Setting the mean nearest-neighbour distance of TaVCo4 (F-43m) by strain along [001] under uniaxial stress

The mean nearest-neighbour distance of TaVCo4 (F-43m) depends on the strain along [001] under uniaxial stress. Target: 2.430 Å, tolerance 0.003 Å. Each run is a PBEsol calculation in VASP. Runs are possible at -3.6, -2.4, -1.2 and 0 % only.

The first run is at 0 %. It gives 2.436 Å. It is known that stretching a crystal usually moves its atoms apart. The value is too high, so −2.4 % is the next setting. It gives 2.406 Å. The results at −2.4 % and 0 % bracket the target. We run at −1.2 %. Result: 2.421 Å. No available setting hits the target. 2.430 Å lies between the results of the adjacent settings −1.2 % and 0 %, and both are outside the tolerance. The nearer one is 0 %, at 2.436 Å. A linear estimate places the target at about −0.5 %.